Finding the pressure that gives GeO2 (rutile) a chosen density

For GeO2 (rutile), the aim is a density of 6.263 g/cm³, within 0.008 g/cm³. The pressure is varied, and each setting is calculated with PET-MAD-S 1.6 in UPET 0.3.1. No settings other than 0, 1.5, 3 and 6 GPa can be run.

At 0 GPa, the first calculation gives 6.220 g/cm³. The value so far is too low. It is known that pressure raises the density. The next run therefore uses 1.5 GPa, which gives 6.260 g/cm³. This meets the target of 6.263 g/cm³ within the tolerance. Two runs were needed in total.